For Si5Ge2C3 (Imm2), we seek the pressure at which the lattice parameter b equals 3.5052 Å within 0.0040 Å, using PET-MAD-S 1.6 calculations in UPET. For reference, the available settings are 0, 1.5, 3 and 6 GPa, and no others.

The first run, at 1.5 GPa, gives 3.4972 Å. So far the result is too low, and pressure usually shortens the lattice parameters. The search therefore continues with 0 GPa, and the value becomes 3.5168 Å. The search stops here with no setting found. The target of 3.5052 Å falls between the results for the neighbouring settings 0 GPa and 1.5 GPa, but both miss the tolerance. The closest result is 3.4972 Å, for 1.5 GPa. Between them, a straight line reaches the target at about 0.9 GPa.